A target minimum direct gap among crystals that contain calcium

Among 8 crystals that contain calcium, one with a minimum direct gap of 3.01 eV, within 0.10 eV, is sought. Candidates are calculated one at a time with HSE06@PBE in GPAW 26.7.0. Before these calculations, all structures had been relaxed with PBE.

The known mean atomic masses of the candidates are listed below.

```
candidate	structure	mean atomic mass (u)
CaHfAl2O6	Imm2	36.9
CaSnF6	R-3	34.1
CaMgS2	R-3m	32.1
CaNbAsO6	P312	33.8
SrCaH4	Pmn2_1	22.0
CaZnO2	P3m1	34.4
CaZnIN	R3m	61.6
CaZn3S4	Amm2	45.6
```

For crystals that contain calcium, earlier results show that the minimum direct gap is mostly smaller when the mean atomic mass is higher, so the next candidate is chosen with that in mind. The search starts with CaZnIN, which gives 0.92 eV. That lies below the target. Choosing a lower mean atomic mass leads to CaZn3S4, at 45.6 u, which gives 3.03 eV. It is therefore the crystal that was sought, and no further candidates need checking.